Which of these 10 crystals of three elements has a formation energy of −0.9008 eV/atom, within 0.1000 eV/atom? To find out, we calculate the formation energy candidate by candidate, with r2SCAN+D3(BJ)-ATM in the unnamed code. For reference, we list the volume per atom of each candidate. These values come from earlier calculations.

```
candidate  structure  volume per atom (Å³)
In2SbP         P-4m2                 29.86
ScAlO3           R3c                  9.69
ZrSiO4         F-43m                 23.26
MgAl2O4       spinel                  9.37
LaGaAu      P6_3/mmc                 23.46
NbMoSe4         Pmma                 21.50
Pt8SiGe3      P4/mmm                 16.20
Hg4Te3S         Pmm2                 32.46
Ga2TeSe          R3m                 27.69
YAgO2           R-3m                 16.37
```

Earlier results for crystals of three elements show that those with a larger volume per atom mostly have a higher formation energy. We use this to guide the choice of candidates.

We start the search with YAgO2 and obtain −2.5014 eV/atom.

Since the value is too low, the next candidate should have a larger volume per atom. We take LaGaAu, with 23.46 Å³, which gives −0.8484 eV/atom.

Since this falls within the tolerance, this crystal is the answer, found after two runs.